# Control of maximum zone-centre phonon frequency without LO shift in SnS (rock salt) by biaxial strain in the (001) plane

For SnS (rock salt), we seek the biaxial strain in the (001) plane that yields a maximum zone-centre phonon frequency without LO shift of 65.6 cm⁻¹ to within 2.0 cm⁻¹, by means of PBEsol calculations in SIESTA. The settings considered here are limited to -1, 0, +1 and +2 %.

Starting at 0 %, we obtain 68.7 cm⁻¹. The value so far is above the target. To establish the direction of change, a second run is made at +1 %, returning 64.2 cm⁻¹. Agreement with 65.6 cm⁻¹ is thus achieved within the tolerance, concluding the search after two runs.